## Selecting from crystals of two elements a crystal with a wanted net spin moment per atom

Exercise: which of 16 crystals of two elements has a net spin moment per atom of 1.895 μB, within 0.100 μB? The net spin moment per atom is calculated with LAK in VASP 6.6.1, one candidate at a time. The structures had been relaxed beforehand with a different method, r2SCAN.

Below, density of states near the Fermi level for each candidate, taken from earlier calculations.

```
candidate           DOS within 0.2 eV of the Fermi level (states/eV per atom)
Mn3Ge (P6_3/mmc)                                                        0.660
Co5Pd (P-3m1)                                                           0.702
CoRu3 (Pmm2)                                                            0.926
VO2 (rutile)                                                            0.429
NiCu9 (P-6m2)                                                           0.379
Ti3Cu4 (I4/mmm)                                                         0.342
ThMn2 (I4/mmm)                                                          0.973
Fe2B (I4/mcm)                                                           0.439
Mn3Ge (Cu3Au type)                                                      0.783
Co2Sn (P6_3/mmc)                                                        0.875
CuF (I4/mmm)                                                            0.426
Fe2Sb (P4/nmm)                                                          0.451
Ag4Mo (I4/m)                                                            0.398
NiPd3 (C2/c)                                                            0.687
V3Zn (Cu3Au type)                                                       0.691
NiAg9 (P-6m2)                                                           0.381
```

Guide: in earlier results for crystals of two elements, the net spin moment per atom is mostly larger where the density of states near the Fermi level is higher.

1. We start with V3Zn: 0.463 μB.
2. The result is below the target, so we move to a higher density of states near the Fermi level and take ThMn2, at 0.973 states/eV per atom. Result: 1.989 μB.

The search ends here: this crystal is the one sought, after two runs.